Among 13 crystals that contain indium, we are looking for a maximum zone-centre phonon frequency without LO shift of 437.54 cm⁻¹, within 20.00 cm⁻¹, calculating one candidate after another with PBEsol+D3 in SIESTA 5.4.2. For each candidate, the volume per atom is known from calculations done before. The values are:

```
candidate    structure  volume per atom (Å³)
GaInP2            P3m1                  22.7
In2AsP           P-4m2                  26.6
GaIn2As3          Imm2                  26.3
AlGaIn2O6        P-6m2                  11.3
GaInAs2            R3m                  25.5
In2TeSe         P6_3mc                  31.7
ZnIn2SnO6           R3                  12.1
GaIn3Sb2As2      P-4m2                  29.9
GaIn2As3         I-4m2                  26.4
GaIn3Se4          P3m1                  27.3
InAlSb2            R3m                  31.7
AlInAs2            R3m                  25.4
AlInAsP            R3m                  24.0
```

Previous calculations on crystals that contain indium show a pattern: where the volume per atom is larger, the maximum zone-centre phonon frequency without LO shift is mostly lower. This steers our choice. The first candidate is InAlSb2, and it gives 317.80 cm⁻¹. The value is too low, so we went for GaIn2As3 (I-4m2), which has a smaller volume per atom of 26.4 Å³. It gives 245.77 cm⁻¹. The rule of thumb did not hold for GaIn2As3 (I-4m2), whose result is further from the target. Other factors besides the volume per atom play a part, so we keep going. To bring the value up to the target, we chose a crystal with a smaller volume per atom, namely AlInAsP at 24.0 Å³. The result is 428.28 cm⁻¹. So this is the crystal we were looking for, and the search ends after three runs.